We search 10 crystals that contain nitrogen for one with a density of 13.4 g/cm³, within 0.4 g/cm³, and calculate the density with PET-OMat-S in UPET for one candidate at a time.

Each candidate comes with a known mean atomic mass, listed below.

| candidate | structure | mean atomic mass (u) |
|---|---|---|
| Hf4CN3 | Pm-3m | 96.0 |
| TiCuN2 | P6_3/mmc | 34.9 |
| LuCuBrN | P3m1 | 83.1 |
| Ta2RuN3 | P-6 | 84.2 |
| Ga6AsN5 | P31m | 46.9 |
| CaMgHN | I4_1md | 19.8 |
| ZrSi5N8 | R-3m | 24.6 |
| Ta2Cr3CN4 | Amm2 | 58.6 |
| Ca2LiMg2B3N6 | Fmmm | 18.0 |
| Ta3Nb3C5N | C2 | 74.6 |

Earlier results for crystals that contain nitrogen show that those with a higher mean atomic mass mostly have a higher density, and this guides the choice.

First we calculate CaMgHN and obtain 2.4 g/cm³. Too low. We therefore turn to Hf4CN3, whose mean atomic mass is higher at 96.0 u, and obtain 13.4 g/cm³. The result identifies this crystal as the one sought, which completes the search.